Runs with PBEsol in VASP 6.6.1 are used to pin down the biaxial strain in the (001) plane at which the strain normal to the plane of ZrTiGe (Cmcm) equals -0.77 %, to within 0.20 %. Runs can only be done at -2.4, -1.2, +1.2 and +2.4 %. Nothing in between is available.

The first run, at +2.4 %, gives -1.60 %. -1.2 % was chosen next because a crystal that is stretched in a plane usually gets thinner across it and the last value was too low. It comes out at 0.85 %.

The last two runs, joined by a straight line, point to roughly +1.2 %. Running at +1.2 %, the nearest available, gives -0.84 %. That is near enough to -0.77 %. Search finished after three runs.